Which of the crystals that contain zinc had the band gap we wanted

Here the task was to find, among 10 crystals that contain zinc, a crystal with a band gap of 2.064 eV (tolerance 0.100 eV). We worked through them one by one with r2SCAN calculations in VASP 6.6.1. The geometries came from an earlier relaxation with LDA. The mean atomic mass of every candidate was already known and was listed as follows.

| candidate | mean atomic mass (u) |
|---|---|
| MgZnTe2 (P3m1) | 86 |
| MgZnO2 (Cmmm) | 30 |
| ZnPtSb2 (P-3m1) | 126 |
| Zn2Cd2Te3Se (R3m) | 102 |
| MgHf2ZnO6 (R3) | 54 |
| Zn2Cd2TeSe3 (R3m) | 90 |
| MgZnO2 (R-3m) | 30 |
| MgZn3CdS5 (R3m) | 49 |
| ZnCd2Hg3Te6 (Cm) | 138 |
| LiZnSb (P6_3mc) | 65 |

Earlier work on crystals that contain zinc had shown that a higher mean atomic mass mostly meant a smaller band gap, so we chose accordingly.

We picked ZnPtSb2 to start with, and it came out at 0.000 eV. With the result below the target, we chose MgZnTe2, which had a lower mean atomic mass at 86 u, and got 2.045 eV. That result met the target, and we were done after two runs.